# Search over strain along [0001] under uniaxial stress for a prescribed minimum direct gap of La2ScAlO6 (R-3)

This section describes a search for the strain along [0001] under uniaxial stress at which the calculated minimum direct gap of La2ScAlO6 (R-3) equals 4.649 eV within 0.020 eV. All runs used r2SCAN as implemented in VASP 6.6.1. Structural relaxation had been carried out with PBEsol before the present calculations. Runs are available at -4.5, -3, -1.5 and 0 % and at no other settings.

A calculation at 0 % gives a value of 5.047 eV. Since the first run was made at an extreme setting and the value obtained was too high, the remaining settings all lie on one side. Of these, −3 % is the next, and it gives 4.818 eV.

The last two values, joined by a straight line, point to about −5.2 %. Since −4.5 % is the closest available setting, it was used next and gives 4.642 eV. With 4.642 eV at −4.5 %, the target of 4.649 eV is reached. The search took three runs.